# Search over pressure for a target mean nearest-neighbour distance of ScAlIn4N6 (P3m1)

The question addressed was at what pressure the mean nearest-neighbour distance of ScAlIn4N6 (P3m1) would be 2.024 Å, with a tolerance of 0.003 Å. It was answered by a series of PBEsol calculations in the unnamed code. Runs were possible only at the following settings: 0, 5, 10, 15 and 20 GPa.

The initial setting was 0 GPa, for which 2.070 Å was obtained. The current value was too high, and because pressure usually brings the atoms closer together, the search turned to the side this implied. At 10 GPa the result was 2.031 Å.

The change was in the right direction but insufficient, so the setting was moved on to 15 GPa, which gave 2.014 Å. The target of 2.024 Å lay between the results for the neighbouring settings 10 GPa and 15 GPa, but neither came within the tolerance. The closer of the two was 10 GPa, with 2.031 Å. A straight-line interpolation between the two results placed the target at about 12.1 GPa.